### Steering the longitudinal speed of sound of ScZr3N (Cmcm) with the share of Zr replaced by Hf

At what share of Zr replaced by Hf does the longitudinal speed of sound of ScZr3N (Cmcm) reach 4.408 km/s, within 0.060 km/s? Calculations with PET-OMat-S in UPET answer the question. The calculations could be run only at 0, 33.3, 66.7, 83.3 and 100 %.

A first run at 66.7 % returns 4.615 km/s. The value is too high. One run cannot tell us the direction, so we try 0 % next. The result is 5.429 km/s.

Drawing a straight line through the last two results points to about 84 %. The closest setting we can use is 83.3 %. It gives 4.448 km/s. The search ends at 83.3 %, with a value of 4.448 km/s. It met the target after three runs.